**Finding the biaxial strain in the (010) plane at which InAgSn (Cm) reached a chosen strain normal to the plane**

We searched for the biaxial strain in the (010) plane at which InAgSn (Cm) had a strain normal to the plane of -1.12 %, allowing a deviation of 0.30 %. All runs used PBE in VASP. We restricted ourselves to -2, -1, +1 and +2 %, because no calculations could be carried out at any other setting.

We began with a run at +2 %, which gave -2.67 %. At this point the value was too low. We knew that a crystal that is stretched in a plane usually gets thinner across it, so we chose +1 % as the next setting, on the side that this pointed to. It gave -1.20 %. The value lay within the tolerance, and the search was complete after two runs.